### The pressure at which TaNbO5 (C2/m) reaches a given lattice parameter a

The runs below search for the pressure that gives TaNbO5 (C2/m) a lattice parameter a of 7.634 Å, allowing 0.004 Å either way. They were done with PBEsol in SIESTA. The settings covered by the runs are 0, 2, 4 and 6 GPa. No other settings can be checked with this data.

At 0 GPa, the first calculation gives 7.684 Å. We know that pressure usually shortens the lattice parameters. With the value so far too high, the next run is placed at 2 GPa. It gives 7.658 Å. The last two runs define a straight line that meets the target at about 3.8 GPa. The nearest setting available is 4 GPa, where the calculation gives 7.634 Å. Since this falls within the tolerance, the search is complete.